For PbS (rock salt), the aim is a longitudinal speed of sound of 6.299 km/s, within 0.400 km/s. The share of Pb replaced by Mg is varied, and each setting is calculated with PBEsol in VASP 6.6.1. No settings other than 0, 25, 50, 75 and 100 % can be run.

The first setting tried is 100 %. It gives 7.524 km/s.

The first run used an extreme setting, and its value was too high. Only settings on one side therefore remain. The next run uses 75 %. It gives 5.484 km/s.

No available setting meets the target of 6.299 km/s. The results for 75 % and 100 % lie on either side of it. 75 % comes closest, at 5.484 km/s. Linear interpolation places the target near 85 %.